This search addresses the share of Ni replaced by Pt at which Ni (fcc) attains a lattice parameter a of 3.9282 Å (tolerance 0.0200 Å), using VASP 6.6.1 at the PBEsol level. The search was confined to the discrete settings 0, 25, 75 and 100 %.

The first run, at 75 %, gives 3.8226 Å. A value below the target is obtained, so a second point is required to establish the trend. At 25 %, 3.5994 Å results. From a straight line through the two most recent results, the target is expected at about 99 %. At 100 %, the nearest available setting, 3.9165 Å is obtained. The result falls within the tolerance, and the search was terminated at this point.